Adjusting pressure to reach a set lattice parameter a for Sc2ZrPbO6 (R32)

Task: find the pressure at which the lattice parameter a of Sc2ZrPbO6 (R32) reaches 5.554 Å, within 0.006 Å. Calculations use PET-OMAD-S in UPET. Only 0, 4, 8, 12 and 16 GPa are available as settings for the runs.

Run 1 at 0 GPa: 5.641 Å. The result so far is too high, and pressure usually shortens the lattice parameters. On that basis the search continues with 8 GPa, which returns 5.577 Å. A straight line through the two latest points meets the target near 10.9 GPa, so 12 GPa is chosen. Result: 5.551 Å. The search ends here, since the result is close enough to the target. Total: three runs.